A computational search of films with (11-20) faces for a specified ionisation energy

Among 10 films with (11-20) faces, the aim is an ionisation energy of 5.202 eV (tolerance 0.030 eV). Candidates are calculated one by one using PBE+D3(BJ) in SIESTA 5.4.2. Before the calculations, each crystal structure was relaxed with PBE. Below, each candidate is given with its band gap from prior calculations.

| candidate | crystal structure | film | band gap (eV) |
|---|---|---|---|
| Mg5Se2S3(11-20) | R3m | 4.1 Å | 3.088 |
| Zn4CdTeS4(11-20) | R3m | 6.0 Å | 2.118 |
| AlGa2B2P5(11-20) | R3m | 3.6 Å | 1.361 |
| AlGaPN(11-20) | R3m | 5.3 Å | 0.653 |
| Al4C3(11-20) | R-3m | 8.4 Å | 0.937 |
| AlGa2As2P(11-20) | P3m1 | 4.0 Å | 1.891 |
| Al2Ga3As4P(11-20) | R3m | 6.0 Å | 0.405 |
| In5As3P2(11-20) | R3m | 8.6 Å | 1.086 |
| GaInAs2(11-20) | R3m | 10.6 Å | 0.819 |
| LiInTe2(11-20) | P3m1 | 6.9 Å | 1.185 |

The choice of the next candidate follows a trend seen in earlier results for films with (11-20) faces: a larger band gap mostly accompanies a higher ionisation energy. Starting with Zn4CdTeS4(11-20), we obtain an ionisation energy of 5.639 eV. Too high: the next candidate needs a smaller band gap. LiInTe2(11-20), at 1.185 eV, yields 5.308 eV. The last two results, joined by a straight line, point to a band gap of roughly 0.886 eV. Al4C3(11-20), with 0.937 eV, is nearest among those left and returns 4.647 eV. From a straight line through the latest two points, the target corresponds to a band gap of about 1.145 eV. We calculate In5As3P2(11-20) (1.086 eV), the closest match, and obtain 4.937 eV. Within the candidate set, the search yields no hit. The expected band gap of the wanted crystal, inferred from the results and the guiding rule, lies between 1.086 eV and 1.185 eV. No untried candidate falls in this range. The closest computed value is 5.308 eV, for LiInTe2(11-20).